We seek the thickness of a film with (001) faces at which the band gap of NaH (rock salt) reaches 3.31 eV within 0.01 eV, using calculations with LDA in FLEUR. The structures had been relaxed with r2SCAN before these calculations. Runs exist for 7.2, 9.6, 11.9 and 14.3 Å and for no other setting.

Starting at 7.2 Å, the result is 3.21 eV. The value from the first run, made at an extreme setting, is below the target. The search therefore moves to the settings on one side, starting with 11.9 Å, which gives 3.35 eV. With the target between the values at 7.2 Å and 11.9 Å, the next run is at the intermediate setting 9.6 Å. It gives 3.31 eV. The result matches the target of 3.31 eV within tolerance, and no further runs are needed.